Among 9 crystals that contain sulfur, I looked for one with a minimum direct gap of 1.40 eV, within 0.05 eV, calculating the minimum direct gap with RPBE in GPAW for one candidate at a time. The calculations used crystal structures that had previously been relaxed with PBEsol. The known values of mean atomic mass for the candidates are these:

```
candidate            mean atomic mass (u)
BiSbTe2S (Cm)                         124
Mg2Pb4TeSe4S (Amm2)                   113
ZrHf3S8 (P-42m)                        74
ScAgS2 (R3m)                           54
ZnHgS2 (P3m1)                          83
In2SeS (Pmn2_1)                        85
Lu2CdS4 (spinel)                       84
Lu2ZnS4 (spinel)                       78
BaCSNCl (P2_1/m)                       46
```

For crystals that contain sulfur, earlier results indicate that the minimum direct gap is mostly smaller where the mean atomic mass is higher. The choice of candidates followed this.

For Mg2Pb4TeSe4S, the first candidate, the result was 0.78 eV. Since this falls short of the target, I turned to a crystal with a lower mean atomic mass, namely In2SeS (85 u), and obtained 1.40 eV. This crystal is therefore the one sought, found after two runs.